The question was at which biaxial strain in the (001) plane Si7GeSn4 (Pm) would have a volume per atom of 24.5 Å³, to within 0.1 Å³. Calculations with GFN1-xTB in tblite were used to answer it. Runs were possible only at the settings -3, -2, -1 and 0 %, so the calculations were limited to these values.

The first run, at 0 %, gave 25.2 Å³. At this point the value was too high. From physics, stretching a crystal usually gives it more volume. Following this, -1 % was run next and gave 24.8 Å³.

A linear estimate based on the last two runs gave about -1.8 %. The run at the nearest available setting, -2 %, gave 24.5 Å³. As this was close enough to 24.5 Å³, the search was finished.

All the runs described above are listed in the table below, in the order in which they were carried out.

| strain (%) | volume per atom (Å³) |
|---|---|
| 0 | 25.2 |
| -1 | 24.8 |
| -2 | 24.5 |